Which biaxial strain in the (0001) plane gives Sc6InN7 (R-3m) a density of 4.88 g/cm³, within 0.01 g/cm³? Calculations with PBEsol in VASP 6.6.1 settle this. The workflow accepts only -2, -1, 0, +1 and +2 % as settings, so the answer has to come from this list.

Starting at -1 %, we obtain 5.10 g/cm³. With the value too high, we turn to +1 %, because stretching a crystal usually lowers its density. This run gives 4.95 g/cm³. A straight line through the last two points meets the target at roughly +1.9 %. At +2 %, the nearest setting, we get 4.88 g/cm³. With this result inside the tolerance, the search is complete.